A target effective electron mass among crystals that contain tin

Which of 9 crystals that contain tin has an effective electron mass of 0.224 mₑ, within 0.020 mₑ? Candidates are calculated one at a time with rVV10 using the unnamed plane-wave code. Each candidate has a known band gap from previous calculations. The table shows these values.

```
candidate,structure,band gap (eV)
Ge3SnI8,R-3m,1.7
MgZn2Sn3O6,P3m1,0.7
Sn4TeSeS2,Pm,0.5
SnPb5O6,Pm,0.8
PtSnS4,P2/m,0.7
SnPbF4,P4/nmm,3.3
GeSnBi2Sb2S8,R3m,0.6
SnSe,Cmcm,0.5
GeSnSb4S8,C2/m,0.4
```

Earlier results for crystals that contain tin show a trend. Those with a larger band gap mostly have a larger effective electron mass. This trend guides the choice of candidates.

First, MgZn2Sn3O6 is calculated. It gives 0.654 mₑ.

The result is above the target. The next candidate should have a smaller band gap. That is GeSnSb4S8, at 0.4 eV, which gives 0.218 mₑ.

This crystal is the one that was searched for.